Finding the biaxial strain in the (001) plane that gives Pd2SiGe (Pmn2_1) a chosen density

The aim is to find the biaxial strain in the (001) plane at which the density of Pd2SiGe (Pmn2_1) reaches 8.207 g/cm³, within 0.009 g/cm³. Calculations with PBE in CP2K 2026.2 are used to answer this. The choice is limited to -0.75, 0, +0.75 and +1.5 %, because runs were possible only at these settings.

We start at 0 %, which gives 8.152 g/cm³.

Up to this point the value was too low. It is known that stretching a crystal usually lowers its density, so the search moved to −0.75 % and obtained 8.210 g/cm³.

This is within the tolerance, so the search ended after two runs.